**Search over the pressure for a target lattice parameter c of NbNO (I4_1md)**

Calculations with PET-OMAD-S in UPET were used to establish the pressure at which NbNO (I4_1md) attained a lattice parameter c of 9.57 Å, with a tolerance of 0.03 Å. The grid of settings comprised 0, 4, 8 and 16 GPa only.

A first calculation was made at 0 GPa and gave 10.26 Å. The value obtained so far was too high. Since pressure usually shortens the lattice parameters, the next run used 8 GPa, which gave 9.95 Å. The straight line through the previous two runs crossed the target at about 17.8 GPa. At 16 GPa, the setting nearest to this, the value was 9.59 Å. This lay close enough to the target of 9.57 Å, and the search stopped after three runs.